# Target band gap of SiGeO4 (P-6m2): scan in pressure

Target: band gap of SiGeO4 (P-6m2) equal to 5.075 eV (tolerance 0.030 eV). Varied: pressure. Method: r2SCAN, the unnamed code. Runs exist for 0, 2, 4 and 8 GPa only. Other settings are not covered.

Starting value: 5.024 eV at 0 GPa.
The search started at an end of the setting range. That run gave a value below the target, so the remaining candidates all lie on one side of it. 4 GPa is next and gives 5.290 eV.
Since the target is bracketed by 0 GPa and 4 GPa, 2 GPa is tried next. It gives 5.166 eV.
Between 0 GPa and 2 GPa, which are neighbours in the set of settings, the result crosses 5.075 eV without coming within the tolerance. Closest: 0 GPa, 5.024 eV. Estimated position of 5.075 eV by linear interpolation: about 0.7 GPa.

All runs, in chronological order:

| pressure (GPa) | band gap (eV) |
|---|---|
| 0 | 5.024 |
| 4 | 5.290 |
| 2 | 5.166 |